Solution: the biaxial strain in the (001) plane needed for a given strain normal to the plane of BaZr2PbO6 (P4/mmm)

Problem: find the biaxial strain in the (001) plane for which the strain normal to the plane of BaZr2PbO6 (P4/mmm) is -0.314 %, within 0.060 %. Method: calculations with PBE, carried out in VASP 6.6.1. The available settings are -1, -0.5, +0.5 and +1 %, and no other values can be run.

Starting at -0.5 %, we obtain 0.291 %. The value so far is too high. Since a crystal that is stretched in a plane usually gets thinner across it, the next setting to try is +0.5 %, which gives -0.281 %. This meets the target of -0.314 % within the tolerance, and the search ends.